Calculations with r2SCAN in GPAW are carried out at several settings of biaxial strain in the (001) plane in order to determine where the volume per atom of ZnSe (zinc blende) reaches 22.796 Å³, within 0.060 Å³. Calculations are available only at the following settings: -3, -1.5, 0, +1.5 and +3 %.

At 0 %, the starting point, the calculation returns 22.549 Å³. With the value too low, the relation that stretching a crystal usually gives it more volume determines the side on which to continue. The run at +3 % returns 23.061 Å³. The straight line through the two latest results crosses the target at about +1.4 %. Accordingly, the next run is made at +1.5 %, the closest available setting. It gives 22.818 Å³. As this lies within the tolerance, the search terminates here.